# The density of Si8Ge7C (C2) as a function of biaxial strain in the (001) plane: work so far

Using PET-MAD-S 1.6 in UPET 0.3.1, we search for the biaxial strain in the (001) plane that brings the density of Si8Ge7C (C2) to 3.998 g/cm³, accepting any result within 0.006 g/cm³. The available settings are -0.75, 0, +0.75 and +1.5 %, and any answer must come from this list.

The search begins at 0 %, with a result of 3.958 g/cm³. Our current value was too low. Physics helps here: stretching a crystal usually lowers its density. That fixes the side of the next setting, −0.75 %, and the run there gave 3.999 g/cm³. This lies close enough to the target value of 3.998 g/cm³, so no further runs are needed. An interpolation between the runs puts the exact value of 3.998 g/cm³ at about −0.732 %.